### Search for the thickness of a film with (001) faces that gives RbF (rock salt) a target band gap

At which thickness of a film with (001) faces does RbF (rock salt) have a band gap of 6.648 eV? A deviation of up to 0.009 eV is accepted. The search uses HSE06@PBE calculations run in GPAW 26.7.0. The geometries come from a prior relaxation with LDA. The set of accessible settings is limited to 5.5, 8.2, 10.9 and 13.7 Å.

The first run is made at 13.7 Å. It gives 6.822 eV. Run 1 used the outermost setting. The value was above the target. Settings past this end do not exist. The search therefore continues inward with 10.9 Å. This run gives 6.801 eV. The target is still ahead in the same direction. The run at 8.2 Å gives 6.797 eV. Moving on in the same direction, the next run is at 5.5 Å. The result is 6.651 eV. The condition is fulfilled. No further runs are needed.